Finding the strain along [001] under uniaxial stress that gives Fe3O4 (Fd-3m) a wanted transverse strain

For Fe3O4 (Fd-3m), the transverse strain is to be brought to 0.40 %, within 0.08 %, by choosing the strain along [001] under uniaxial stress. Calculations with PBEsol in VASP 6.6.1 at different settings settle the question. Here the available settings are -2, -1, +1 and +2 %, and results exist for no others.

Starting at +2 %, the result is -0.73 %.

As the value we have is too low, we use the fact that a crystal that is stretched in one direction usually shrinks across it to decide where to go next. This points to +1 %, for which the calculation gives -0.37 %.

Drawing a straight line through the last two results, we expect the target near -1.1 %. We therefore run at -1 %, the closest available setting, and obtain 0.38 %.

This meets the target of 0.40 % within the tolerance, which ends the search.